**Tuning the mean nearest-neighbour distance of PbBr2 (rutile) through the biaxial strain in the (001) plane**

To find the biaxial strain in the (001) plane at which PbBr2 (rutile) attains a mean nearest-neighbour distance of 3.0076 Å, within 0.0003 Å, we performed a series of PBEsol calculations with VASP 6.6.1. Since runs are possible only at -1, -0.5, 0, +0.5 and +1 %, the answer is restricted to these values.

An initial calculation at 0 % yields 2.9992 Å. It is known that stretching a crystal usually moves its atoms apart. As the current result was too low, this pointed to +1 % as the next setting, and the run there gave 3.0078 Å. This value lies within the tolerance, so the search was complete after two runs.